We look for the pressure at which CaCN2 (R-3m) has a minimum direct gap of 4.66 eV, within 0.01 eV, and run r2SCAN calculations in VASP 6.6.1 to find it. Only 0, 2, 4, 6 and 8 GPa are available as settings for the runs.

The first run, at 0 GPa, gives 4.84 eV. Our first run sits at an extreme setting, and its value comes out too high. Only settings on one side remain, so we try 2 GPa next, which gives 4.80 eV. The linear estimate from the last two runs points to about 9.0 GPa, so we run the nearest setting, 8 GPa, and get 4.66 eV. The result falls within the tolerance, and we stop after three runs.